The task is to find the strain along [0001] under uniaxial stress at which Si9Ge5 (R3m) has a transverse strain of 0.13 %, to within 0.03 %. Calculations with Tersoff, performed in LAMMPS 22 Jul 2025, provide the answer. Only the settings -1.5, -0.75, +0.75 and +1.5 % can be used in the calculations.

The run at −1.5 % serves as a starting point and gives 0.30 %.
Because the current value is too high and a crystal that is stretched in one direction usually shrinks across it, the setting is moved accordingly. The run at −0.75 % gives 0.15 %.
Since this is within the tolerance, the search is complete.